### Finding the strain along [0001] under uniaxial stress that gives AgBiSe2 (R-3m) a target minimum direct gap

I look for the strain along [0001] under uniaxial stress that gives AgBiSe2 (R-3m) a minimum direct gap of 1.38 eV, within 0.01 eV. Method: HSE06@PBE, run in GPAW. I relaxed all crystal structures with PBE before these calculations. Only -1.5, 0, +1.5 and +3 % can be computed, so I stay with those.

The first run, at 0 %, gives 1.30 eV. Too low. One run does not show which way to go, so I try -1.5 %. It gives 1.24 eV.

A linear estimate gives about +2.0 %. I take +1.5 %, the nearest setting, and get 1.35 eV. A straight line through the last two runs reaches the target at about +2.3 %. The nearest setting available is +3 %, which gives 1.38 eV. That is within the tolerance, so I stop here.